# A target ionisation energy among films with (11-20) faces that contain phosphorus

Among 10 films with (11-20) faces that contain phosphorus, we look for one with an ionisation energy of 5.45 eV within 0.10 eV. LDA calculations in GPAW handle one candidate after the other.

The table below shows the mean nearest-neighbour distance of each candidate, as found in earlier calculations.

| candidate | crystal structure | film | mean nearest-neighbour distance (Å) |
|---|---|---|---|
| AlInAsP(11-20) | R3m | 6.1 Å | 2.412 |
| GaP(11-20) | wurtzite | 9.6 Å | 2.328 |
| BaCuP(11-20) | P6_3/mmc | 6.1 Å | 2.529 |
| BP(11-20) | wurtzite | 4.7 Å | 1.881 |
| AlP(11-20) | wurtzite | 7.7 Å | 2.310 |
| Ba2PCl(11-20) | R-3m | 9.1 Å | 3.015 |
| ZnCdPF(11-20) | P-6m2 | 6.1 Å | 2.252 |
| Al2PN(11-20) | P3m1 | 6.9 Å | 1.952 |
| Ga2AsP(11-20) | R3m | 3.9 Å | 2.321 |
| Al2GaAsP2(11-20) | P3m1 | 3.9 Å | 2.304 |

For films with (11-20) faces that contain phosphorus, earlier results link a larger mean nearest-neighbour distance to a lower ionisation energy in most cases, and the choice of the next candidate follows this trend.

For ZnCdPF(11-20), the first candidate, the calculation yields 5.65 eV. Since the value is too high, we move to a larger mean nearest-neighbour distance and calculate AlP(11-20) (2.310 Å), which yields 6.02 eV. Contrary to the rule of thumb, AlP(11-20) moves the result away from the target, so the mean nearest-neighbour distance does not tell the whole story. To bring the value down, the next candidate is AlInAsP(11-20), with a larger mean nearest-neighbour distance of 2.412 Å. It gives 5.48 eV. That matches the target of 5.45 eV within the tolerance, and the search ends after three runs.